For ScInO3 (R32), the mean nearest-neighbour distance is to be brought to 2.1127 Å, within 0.0020 Å, by varying the biaxial strain in the (0001) plane. Calculations with SevenNet-0 in SevenNet 0.13.0 supply the values. The accessible settings are limited to -1, 0, +1 and +2 %.

A first calculation at 0 % yields 2.1212 Å. The current result is too high, and stretching a crystal usually moves its atoms apart. This points to -1 % as the next setting. The run there gives 2.1115 Å. The target was 2.1127 Å. This result is within the tolerance, so no further run is needed. By interpolation between the runs, the value of exactly 2.1127 Å falls at about -0.88 %.